The target is a minimum direct gap of 1.52 eV ± 0.07 eV. Among 10 crystals that contain sulfur, candidates are calculated one by one using PBEsol+D3(BJ) (GPAW). All structures had been relaxed with r2SCAN prior to these calculations. Prior values of mean atomic mass for every candidate are given in the table below.

| candidate | mean atomic mass (u) |
|---|---|
| AlGaIn2S5O (Cm) | 50 |
| NaSbS2 (C2/c) | 52 |
| ZnHgS2 (P6_3mc) | 83 |
| MgZn3Se3S (Pm) | 61 |
| Zn2GaAgS4 (Pmn2_1) | 55 |
| Na2SrSnS4 (I-42m) | 48 |
| ZnCd3SeS3 (Pm) | 72 |
| Be3HgSe2S2 (Pmm2) | 56 |
| Na2SrPbS4 (I-42m) | 59 |
| Mg3SeS2 (Cm) | 36 |

The selection is guided by earlier results for crystals that contain sulfur: in these, the minimum direct gap mostly falls as the mean atomic mass rises.

The search starts with Be3HgSe2S2: 1.44 eV. The result is too low. Next is a crystal with a lower mean atomic mass: Zn2GaAgS4, with 55 u. It gives 1.55 eV. This is the crystal that was sought, and the search ends.